# Finding a crystal with a set minimum direct gap among crystals that contain arsenic

Candidates: 12 crystals that contain arsenic. Target minimum direct gap: 0.5 eV, within 0.1 eV. Method: rVV10 in Quantum ESPRESSO, one candidate at a time. Each candidate has a mean nearest-neighbour distance from earlier calculations. These are listed below.

| candidate | structure | mean nearest-neighbour distance (Å) |
|---|---|---|
| AlAsO4 | I-4 | 1.7362 |
| SnAs2H22C16Br6F2 | P-1 | 1.3984 |
| AlAs | zinc blende | 2.4948 |
| AlAs | wurtzite | 2.4925 |
| PbAs2Te2S2 | R-3m | 2.8526 |
| MgHfAs2 | I-42d | 2.6284 |
| GaAsP2Se6 | R3 | 2.3901 |
| MgSiAs2 | I-42d | 2.4648 |
| AlGa2As3 | P3m1 | 2.4980 |
| AsH5C4SO4 | P-1 | 1.2856 |
| Al2B2AsN3 | Pmm2 | 1.7025 |
| PbAs2Te2Se2 | R-3m | 2.9054 |

Earlier results for crystals that contain arsenic show a trend. Those with a larger mean nearest-neighbour distance mostly have a smaller minimum direct gap. This guides the choice. The opening candidate, PbAs2Te2Se2, yields 0.2 eV. That is too low. The next candidate has a smaller mean nearest-neighbour distance: PbAs2Te2S2, at 2.8526 Å. It gives 0.3 eV. Too low. MgHfAs2, with a smaller mean nearest-neighbour distance of 2.6284 Å, comes next. It yields 1.6 eV. The search ends without a match. Based on the results so far and the rule that guided the search, the wanted crystal should have a mean nearest-neighbour distance between 2.6284 Å and 2.8526 Å. No untried candidate falls in that range. The closest result was that of PbAs2Te2S2, at 0.3 eV.